Here there are 8 crystals that contain phosphorus, and the goal is the one whose minimum optical phonon frequency comes to 171.4 cm⁻¹, within 6.0 cm⁻¹. Each candidate is calculated separately with PBEsol+D3(BJ), using VASP 6.6.1.

For every candidate the mean atomic mass is already known, and here it is:

| candidate | structure | mean atomic mass (u) |
|---|---|---|
| In3AgP2Te2 | P-4m2 | 96.18 |
| MgGeP2 | I-42d | 39.72 |
| Al4As3P | Amm2 | 45.46 |
| In3AuP2Te2 | P-4m2 | 107.32 |
| AlP | wurtzite | 28.98 |
| GaBP2 | P-4m2 | 35.62 |
| InBP2 | P-4m2 | 46.89 |
| AlBP2 | P-4m2 | 24.93 |

So, going by earlier results for crystals that contain phosphorus, a higher mean atomic mass mostly means a lower minimum optical phonon frequency, and that is how the candidate is chosen.

The first candidate is InBP2, with a minimum optical phonon frequency of 109.3 cm⁻¹. The value is too low. The next choice is therefore AlBP2, which has a lower mean atomic mass of 24.93 u, and its result is 173.5 cm⁻¹. That matches the target of 171.4 cm⁻¹, so this is the crystal the search was after.